### Finding a target formation energy among crystals that contain indium

To find a crystal with a formation energy of -0.41 eV/atom, within 0.07 eV/atom, candidates from a set of 9 crystals that contain indium are calculated one by one. The calculations use MACE-MPA-0 in MACE 0.3.16.

The table below lists the volume per atom of each candidate, taken from earlier calculations.

```
candidate,volume per atom (Å³)
In2TeO2 (I4/mmm),17.977
Y2GaInN4 (P2/m),13.054
InCu9SnSb (P4mm),14.542
Zn3AlInO6 (R3m),11.953
Al2InN3 (P-3m1),9.961
In2PCl (Pmn2_1),25.655
Y2Sc2GaInN6 (C2),12.793
NbInO4 (P2/c),12.644
InAlSb2 (R3m),32.883
```

Within crystals that contain indium, previous results show a link between the two properties: a larger volume per atom mostly means a higher formation energy. The next candidate is chosen with this in mind.

For the first candidate, Zn3AlInO6, the calculation gives -1.96 eV/atom. To bring the result up, the search picks a crystal with a larger volume per atom: In2PCl (25.655 Å³). It gives -0.44 eV/atom. With -0.44 eV/atom, In2PCl reaches the target of -0.41 eV/atom after two runs.